**A target shear modulus among crystals with the rock-salt structure**

Using VASP and revTPSS, the shear modulus of 10 crystals with the rock-salt structure is calculated one candidate at a time until a value of 162.6 GPa within 6.0 GPa is found. The mean nearest-neighbour distance of each candidate is known from earlier calculations and is listed below.

```
candidate  mean nearest-neighbour distance (Å)
PbSe                                    3.0716
InN                                     2.3385
RbF                                     2.8451
PbTe                                    3.2446
PbS                                     2.9726
InAs                                    2.8316
ScN                                     2.2575
HfN                                     2.2554
ScSb                                    2.9202
ZrN                                     2.2913
```

Among crystals with the rock-salt structure, a larger mean nearest-neighbour distance has mostly gone with a lower shear modulus in earlier results. The choice of candidate is guided by this.

The first candidate is RbF, with a calculated shear modulus of 13.6 GPa. As the last value lies below the target, HfN, with a smaller mean nearest-neighbour distance of 2.2554 Å, follows. It yields 163.8 GPa. The crystal sought is thereby found, and no further candidates are examined.